Selecting a crystal from crystals of four elements by its bulk modulus

In this protocol the bulk modulus of 13 crystals of four elements is calculated one crystal after the other with PET-MAD-S 1.6 in UPET until one of them reaches 257.81 GPa within 8.00 GPa. Values of the volume per atom from earlier calculations are available for all candidates and are listed below.

```
candidate           volume per atom (Å³)
Cd4Te2SeS (Pm)                     31.02
NbWSiC (Pmm2)                      13.61
BaLaAuSi3 (Amm2)                   24.12
RbTi2PC (P4mm)                     23.14
Cu2AuAsTe4 (P-42m)                 28.19
TaNbVN3 (P-6)                      10.75
InAuPd2Sn2 (P-3m1)                 20.01
Rb2SI3Br3 (R3m)                    36.24
Y3Al2InN6 (Cm)                     14.60
CdHg2Te2S (P3m1)                   32.05
Cd6Te3Se2S (C2/m)                  25.01
LiY2Zn8In (Pmmm)                   17.96
Cu2WSnO6 (R-3)                     10.95
```

The choice of candidate follows a trend seen in earlier results for crystals of four elements: where the volume per atom is larger, the bulk modulus is mostly lower. We begin with Y3Al2InN6, and the calculation gives 121.11 GPa. Because the last result is too low, we move to TaNbVN3, whose volume per atom of 10.75 Å³ is smaller. The calculation yields 262.56 GPa. This crystal thus meets the target within the tolerance, which concludes the search after two runs.